## Minimum direct gap of Cs2Pb2Br5Cl (Fmm2) as a function of biaxial strain in the (010) plane

We seek the biaxial strain in the (010) plane at which Cs2Pb2Br5Cl (Fmm2) has a minimum direct gap of 1.539 eV, to within 0.008 eV. The minimum direct gap is calculated with PBEsol using VASP. Consider only -2.4, -1.6, -0.8 and 0 %, since runs at any other setting are not possible here.

Start with 0 %. The result is 1.685 eV. The first value is too high, and it was obtained at an end of the range. Only one direction is left. Setting -0.8 % gives 1.638 eV. Drawing a straight line through the last two results puts the target near -2.49 %. The closest setting available is -2.4 %. It gives 1.534 eV. Result: -2.4 %, with 1.534 eV, which is within tolerance of the target 1.539 eV.

The complete sequence of runs is summarized below.

| strain (%) | minimum direct gap (eV) |
|---|---|
| 0 | 1.685 |
| -0.8 | 1.638 |
| -2.4 | 1.534 |